# A search of crystals that contain indium by minimum direct gap

I used LDA (VWN) in FLEUR MaX-R8.1 to find which of 12 crystals that contain indium reaches a minimum direct gap of 0.16 eV. The tolerance was 0.01 eV, and each run covered one candidate. The crystal structures had been relaxed beforehand with r2SCAN+D3(BJ), a different method from the one used here. The candidates and their known mean atomic mass:

| candidate | structure | mean atomic mass (u) |
|---|---|---|
| InSe | P-6m2 | 97 |
| GaInTeSe | R3m | 98 |
| InTe | P6_3/mmc | 121 |
| InTe | R3m | 121 |
| In2SeS | R3m | 85 |
| InTe | P-6m2 | 121 |
| In2SeS | P-3m1 | 85 |
| In2S3 | R-3m | 65 |
| Ga3InSe3S | P3m1 | 74 |
| ZnIn2S4 | P6_3mc | 60 |
| InSe | P6_3/mmc | 97 |
| InSe | R3m | 97 |

I went by a trend seen in earlier results for crystals that contain indium. Those with a higher mean atomic mass mostly have a smaller minimum direct gap.

1. InSe (R3m) came first. Its minimum direct gap is 0.18 eV.
2. That is too high. So the next candidate has a higher mean atomic mass: GaInTeSe, at 98 u. It gives 0.35 eV.
3. The rule of thumb doesn't hold for GaInTeSe. Its result moved away from the target, so mean atomic mass is not the whole story. To bring the value down, we select InTe (R3m), whose mean atomic mass of 121 u is higher, and obtain 0.16 eV.

So this is the crystal that meets 0.16 eV.